Finding a crystal with a set formation energy among crystals that contain zirconium

Task: among 13 crystals that contain zirconium, find one with a formation energy of -2.647 eV/atom ± 0.100 eV/atom. Each candidate is calculated separately with r2SCAN in GPAW 26.7.0.

Earlier calculations give the following mean nearest-neighbour distances for the candidates.

```
candidate   structure  mean nearest-neighbour distance (Å)
ZrTaF6          Fm-3m                               2.0575
ZrTaNb2N4       P-6m2                               2.2058
ZrHfO4           R-3m                               2.1911
Zr3HfO8         P-42m                               2.0637
ZrWSiC            R3m                               2.2986
ZrHfTiN3         P3m1                               2.2170
Cs2ZrPCl        P-6m2                               3.0803
ZrTiPb2O6        P4mm                               2.0330
ZrHfC2         P4/mmm                               2.3387
ZrGa3          I4/mmm                               2.7451
ZrHf3Nb2N6       P3m1                               2.2337
ZrHfCN            R3m                               2.2975
ZrNbN2           R-3m                               2.2428
```

Among crystals that contain zirconium, a larger mean nearest-neighbour distance has mostly gone with a higher formation energy in earlier results, and the search uses this.

1. The calculation for ZrGa3, the first candidate, yields -0.544 eV/atom.
2. Too high, so next comes a crystal with a smaller mean nearest-neighbour distance: ZrTaNb2N4, at 2.2058 Å. It gives -1.429 eV/atom.
3. Above the target. Next is ZrTiPb2O6, whose mean nearest-neighbour distance is smaller at 2.0330 Å, with a result of -2.624 eV/atom.

This crystal is the one sought, and the search ends here.